Which biaxial strain in the (001) plane gives TiGeSnC (Pmm2) a Fermi velocity of 3.390 ×10⁵ m/s, within 0.020 ×10⁵ m/s? Runs with LDA in CP2K settle it. Before these calculations, each structure was relaxed with PBE. Runs are possible only at the following settings: -1, -0.5, 0, +0.5 and +1 %.

The first run, at -1 %, gives 3.726 ×10⁵ m/s. Starting at the extreme setting left a value that is too high. Every remaining setting lies on one side. The next run uses -0.5 % and gives 3.654 ×10⁵ m/s. The last two results, joined by a straight line, hit the target at about +1.33 %. A run at +1 %, the nearest setting, gives 3.391 ×10⁵ m/s. This meets the target of 3.390 ×10⁵ m/s within the tolerance, and the search ends after three runs.